Sought: the biaxial strain in the (010) plane that gives TiO2 (Pbcn) a density of 4.362 g/cm³, within 0.010 g/cm³. All runs were made with Buckingham in LAMMPS. No settings other than -2.4, -1.2, 0, +1.2 and +2.4 % were considered in the calculations.

The value obtained in the first run, at 0 %, is 4.418 g/cm³.

The next run used +1.2 %, which gave 4.359 g/cm³. This setting was chosen on the side indicated by physics, since stretching a crystal usually lowers its density and the preceding value was too high. The deviation from the target is within the tolerance. The search was therefore closed.